Selecting from films that contain niobium by surface energy

Using the chgnet package with CHGNet 0.3.0, candidates from 9 films that contain niobium are calculated one by one until one has a surface energy of 0.435 J/m² within 0.030 J/m². Earlier calculations give the mean nearest-neighbour distance of each candidate:

```
candidate      crystal structure    film  mean nearest-neighbour distance (Å)
TiNbO4(010)                 Cmmm  10.2 Å                                1.945
NbMnP(010)                  Pnma   5.4 Å                                2.322
NbW2Mo(010)                 Cmm2   6.7 Å                                2.727
NbGaO4(001)                 C2/m  18.9 Å                                1.912
TaNbO5(100)               Pmn2_1   3.9 Å                                1.867
HfNbO4(001)               I4_1/a   5.2 Å                                1.963
LiNbS2(11-20)           P6_3/mmc   8.3 Å                                2.459
NbAlO4(010)                 Cmmm  12.9 Å                                1.922
NbPS(001)                   Immm   6.0 Å                                2.492
```

Guiding the choice is a trend from earlier results for films that contain niobium: those with a larger mean nearest-neighbour distance mostly have a higher surface energy.

Starting with NbW2Mo(010) gives 2.109 J/m². Too high. Turning to a smaller mean nearest-neighbour distance, the next candidate is TaNbO5(100) (1.867 Å), which gives 0.439 J/m². The search ends here, after two runs: this crystal meets the target, 0.435 J/m².